The question is which of 12 crystals that contain tellurium has a volume per atom of 19.195 Å³, within 0.700 Å³. The volume per atom is calculated for one candidate at a time with PBEsol in VASP. The mean atomic mass is already known for every candidate, as listed below.

```
candidate     structure  mean atomic mass (u)
MgTe          rock salt                  76.0
Hg4Te3Se           P3m1                 158.0
Sc2TeSeO            R3m                  62.5
Cd3Te2S           I-4m2                 104.1
Bi2Sb2Te3Se3       C2/m                 128.1
Nb5Te2S2           C2/m                  87.1
Zn4Be2Te3Se3         Cm                  74.9
CdPbTe2           P-4m2                 143.7
CoPb2TeO6         Fm-3m                  69.7
ScGeSbTe4            P2                 107.1
Pb8TeSe3S4           Pm                 134.4
CrFeTeS            P3m1                  66.9
```

To choose the next candidate, it helps that for crystals that contain tellurium a higher mean atomic mass has mostly gone with a larger volume per atom in earlier results.

For the first calculation I took Bi2Sb2Te3Se3. The result is 30.144 Å³.

The value is above the target. A crystal with a lower mean atomic mass is needed, so I took Nb5Te2S2 (mean atomic mass of 87.1 u), and it gives 18.527 Å³.

With this result the crystal counts as a match for 19.195 Å³, and no further candidates need to be checked.